# Searching crystals of space group P-3m1 for a target minimum direct gap

Among 13 crystals of space group P-3m1, I search for a minimum direct gap of 0.88 eV within 0.08 eV, using LAK in VASP for one candidate after another. The calculations start from structures previously relaxed with PBEsol.

The mean atomic mass of each candidate is already known and is listed below.

```
candidate  mean atomic mass (u)
SrZn2As2                   73.6
Mg3P2                      27.0
Sc2BN3                     23.8
Ca2HN                      23.8
LuGa2InO6                  52.5
Na2CuCl3                   36.0
Li2ZrN2                    26.6
CaCd2Sb2                  101.7
Mg3As2                     44.6
Pb3Se2S                   135.3
CdPb2SeS2                 111.7
YSc2N3                     36.8
Mg3Sb2                     63.3
```

In earlier results for crystals of space group P-3m1, the minimum direct gap mostly falls as the mean atomic mass rises, so a higher mean atomic mass points to a smaller minimum direct gap. I picked candidates on that basis.

The first candidate is Mg3As2, with a minimum direct gap of 2.11 eV. To bring the value down, I pick CaCd2Sb2, with a higher mean atomic mass (101.7 u), and get 0.82 eV. This is the crystal I was looking for.